## Search over pressure for a target lattice parameter b in SrZr2PbO6 (Pmm2)

The question addressed here is what pressure gives SrZr2PbO6 (Pmm2) a lattice parameter b of 8.262 Å, within 0.006 Å. It is answered by a sequence of PBE calculations in VASP 6.6.1. Calculations are available only at the following settings: 0, 2.5, 5 and 7.5 GPa.

A first calculation at 0 GPa returns 8.349 Å. So far the result is too high. It is known that pressure usually shortens the lattice parameters. The search therefore moves to 2.5 GPa, which yields 8.306 Å. From the last two runs, a linear estimate puts the target at about 5.1 GPa. Of the settings available, 5 GPa lies closest, and there the result is 8.264 Å. This lies within the tolerance around the target of 8.262 Å, and the search ends after three runs.